The aim is to determine at which biaxial strain in the (001) plane the volume per atom of Al2NiRu (P4/mmm) reaches 12.576 Å³, within 0.040 Å³. This is addressed with calculations at the PBE level in Quantum ESPRESSO 7.5. Calculations are available only at -3, -1.5, 0, +1.5 and +3 %.

At 0 %, the starting point, the calculation gives 12.902 Å³.

The value obtained so far is too high. Since stretching a crystal usually gives it more volume, the next setting is −3 %, which gives 12.450 Å³.

A straight line through the two most recent results suggests the target near −2.2 %. The closest available setting is at −1.5 %, and there the value is 12.667 Å³.

No available setting meets the target. The results for the adjacent settings −3 % and −1.5 % bracket 12.576 Å³, yet both fall outside the tolerance. The nearest result is that of −1.5 %, namely 12.667 Å³, and a straight line between the two results reaches the target at roughly −2.1 %.